The task is to find the biaxial strain in the (001) plane at which Pb2TeSe (P4/mmm) has a density of 8.76 g/cm³, to within 0.03 g/cm³, using calculations with GFN1-xTB in tblite. The calculations in this exercise can only be run at the following settings: 0, +1, +2 and +3 %.

We begin with a run at 0 %, which gives 9.11 g/cm³. Since the value is too high and stretching a crystal usually lowers its density, there is no need to test settings on the other side. The next run, at +2 %, produces 8.76 g/cm³. Since the value now falls within the tolerance, no further runs are needed, and the search finishes after two runs.